Find the share of Sn replaced by Ge at which MgMn6Sn6 (P6/mmm) has a density of states near the Fermi level of 0.784 states/eV per atom, within 0.002 states/eV per atom. The runs use LDA in CP2K 2026.2. Structures: relaxed with r2SCAN before the calculations reported here. Only the settings 0, 16.7, 50, 83.3 and 100 % can be used for runs.

We begin at 16.7 % and obtain 0.778 states/eV per atom. Too low. A single run does not tell the direction, so we try 0 % as well and get 0.784 states/eV per atom. The result meets the target 0.784 states/eV per atom within the tolerance, so no further run is needed.